This memo covers a search through 13 crystals that contain germanium for an elastic constant C33 of 99.8 GPa, with a tolerance of 10.0 GPa. I run SevenNet-l3i5 calculations in SevenNet on one candidate at a time. From earlier calculations I already have the mean nearest-neighbour distance of every candidate. They are listed here.

| candidate | structure | mean nearest-neighbour distance (Å) |
|---|---|---|
| Si3Ge2Sn | P3m1 | 2.451 |
| Si7GeC8 | R3m | 1.902 |
| Ti3Co3Si2Ge | P-62m | 2.411 |
| GeCO4 | I-4 | 1.466 |
| GeSeS | P4/mbm | 2.464 |
| Ge3Sn4Pb | P3m1 | 2.706 |
| SrSc2HfGe2 | I4mm | 2.925 |
| Ni8Si7Ge | R3 | 2.369 |
| HfGeN2 | R-3m | 2.288 |
| Co2Ni2SiGe | P3m1 | 2.343 |
| GePb2C | P-4m2 | 2.500 |
| LaIrGe | I4_1md | 2.629 |
| Co2Ni2GeSn | P3m1 | 2.430 |

Earlier results for crystals that contain germanium show that those with a larger mean nearest-neighbour distance mostly have a lower elastic constant C33. This relation guides the choice among the candidates.

For Co2Ni2SiGe, the first candidate, I get 321.2 GPa.

Above the target, so next comes SrSc2HfGe2, whose mean nearest-neighbour distance is larger at 2.925 Å. It gives 98.7 GPa.

That is within tolerance of the target, so this is the crystal the search was for.